The task is to pick from 14 crystals of space group Cmmm that contain oxygen the one whose maximum zone-centre phonon frequency without LO shift comes within 10.00 cm⁻¹ of 943.25 cm⁻¹. Calculations with rigid-ion Morse in LAMMPS 22 Jul 2025 are run for one candidate at a time.

The table below lists, for each candidate, the volume per atom obtained in earlier calculations.

```
candidate	volume per atom (Å³)
SrCaZr2O6	13.7
SnSiO4	10.1
Ba3Ti2SnO9	13.2
TiGeO4	9.9
TiSi2SnO8	9.7
GeSn3O8	11.3
Ti2Sn3O10	11.3
SiSn3O8	11.0
SiGeO4	8.9
TiSiGe2O8	9.4
ZrTi3O8	11.0
Si3GeO8	8.6
BaSr2Ti3O9	12.3
Ba2SrSn3O9	13.8
```

For crystals of space group Cmmm that contain oxygen, earlier results indicate that volume per atom and maximum zone-centre phonon frequency without LO shift mostly run against each other. A larger volume per atom tends to mean a smaller value of maximum zone-centre phonon frequency without LO shift, and we let this steer the search. Beginning with ZrTi3O8, we find 918.48 cm⁻¹. Since the result is too low, we choose SnSiO4, whose volume per atom of 10.1 Å³ is smaller. The calculation gives 938.84 cm⁻¹. This is the crystal we were looking for, and it took two runs to find it.